Using r2SCAN in VASP 6.6.1, we searched for the pressure giving a lattice parameter a of 6.763 Å for CsCl (rock salt), to within 0.020 Å. Only the settings 0, 1, 2, 3 and 4 GPa were accessible to the calculations.

At 4 GPa, the first result was 6.606 Å.

The result so far was too low. It is known that pressure usually shortens the lattice parameters, so 2 GPa was chosen next and gave 6.762 Å.

This was within the tolerance, and the search ended after two runs.